Which of 8 crystals of space group Cmcm has a band gap of 1.4 eV, within 0.1 eV, is settled here by calculating the candidates one after another with PBE+D3(BJ) in the unnamed code. Earlier calculations give the volume per atom of each candidate, as listed below.

```
candidate  volume per atom (Å³)
SiPbO3                    11.20
LiHO                       7.42
NbW3S8                    17.63
K2AuF5                    22.82
ZrTe5                     32.21
Li2AuF5                   14.68
HfTe5                     32.12
SnTe5                     31.86
```

For crystals of space group Cmcm, earlier results indicate that a larger volume per atom usually comes with a smaller band gap. The search uses this as a guide. First, K2AuF5 is calculated, giving a band gap of 0.8 eV. Too low a result points to a smaller volume per atom, and NbW3S8, at 17.63 Å³, is calculated next, yielding 0.0 eV. With NbW3S8, the result departs from the target rather than approaching it, so volume per atom does not account for everything. The search proceeds. Next comes LiHO, chosen for its smaller volume per atom of 7.42 Å³ because the last result was too low, and it yields 3.8 eV. Linear estimation from the last two results gives a volume per atom of about 13.87 Å³. Of the remaining crystals, Li2AuF5, at 14.68 Å³, lies nearest, and it yields 1.3 eV. With this result inside the tolerance, the search among crystals ends after four runs.